Our aim is to find the share of Se replaced by S at which GeSe (single layer) has a band gap of 1.104 eV, within 0.020 eV. To this end we carry out a series of PBE calculations in PySCF. The starting point for these calculations was a set of structures already relaxed with LDA. In answering this, we are restricted to the settings at which a run can be made, namely 0, 25, 50, 75 and 100 %.

Starting at 0 %, we obtain 0.855 eV. A value that is too low at an end of the range tells us which way to go, since settings exist on one side only. The next step is 25 %, and this run gives 0.943 eV.

Fitting a straight line to the last two points, we expect the target at about 71 %, so the next run is at 75 %, the nearest available setting. It yields 1.117 eV. The result therefore lies close enough to the target of 1.104 eV, and we stop after three runs.

It is helpful to see the whole sequence at once, so the table below gives each run described above in the order in which it was carried out.

| share replaced (%) | band gap (eV) |
|---|---|
| 0 | 0.855 |
| 25 | 0.943 |
| 75 | 1.117 |